The density of 14 crystals of two elements is calculated one by one with vdW-DF-cx in VASP 6.6.1 until one comes within 0.50 g/cm³ of 3.69 g/cm³. For every candidate, the mean atomic mass is known in advance. The values are as follows.

| candidate | structure | mean atomic mass (u) |
|---|---|---|
| SnO2 | Pbcn | 50 |
| BN | wurtzite | 12 |
| Ti3Au | Cu3Au type | 85 |
| SiGe | wurtzite | 50 |
| CuPt | R-3m | 129 |
| Al2Pt | antifluorite | 83 |
| ZrHg3 | Cu3Au type | 173 |
| TiB2 | P6/mmm | 23 |
| FeNi | CsCl type | 57 |
| NbC | rock salt | 52 |
| VB2 | P6/mmm | 24 |
| Pt3Rh | Cu3Au type | 172 |
| SiSn | rock salt | 73 |
| NiMo | CsCl type | 77 |

Among crystals of two elements, a higher mean atomic mass has mostly gone with a higher density in earlier results, and the search uses this as a guide.

The search starts with VB2, which gives a density of 5.16 g/cm³. This is too high, so a crystal with a lower mean atomic mass is next: BN, whose mean atomic mass is 12 u. It gives 3.47 g/cm³. With this, the search has found the crystal it was looking for after two runs.